### Locating the pressure at which Mo (bcc) reaches a set Young's modulus

Target: a Young's modulus of 254 GPa for Mo (bcc), give or take 1 GPa. The setting to find is the pressure. Calculations are done with PET-OMAD-S in UPET 0.3.1. The available settings are 0, 2.5, 5 and 7.5 GPa. There are no runs at any other setting.

First run, at 7.5 GPa: 269 GPa. We started at one end of the settings and landed too high. So the search continues on the only side left, with 2.5 GPa, giving 255 GPa. That is close enough to 254 GPa, within the tolerance, so the search ends after two runs.